## Finding the biaxial strain in its plane at which ZrPtSe2S2 (single layer) reaches a target minimum direct gap

Target: a minimum direct gap of 0.998 eV for ZrPtSe2S2 (single layer), with a tolerance of 0.007 eV. We vary the biaxial strain in its plane and calculate each case with LDA in SIESTA 5.4.2. The available runs are at -0.75, 0, +0.75 and +1.5 % only.

Starting from 0 %, we obtain 0.902 eV.

This is below the target, and one run is not enough to know which way to move. At +1.5 % the result is 0.998 eV.

That is inside the tolerance. No further runs are needed.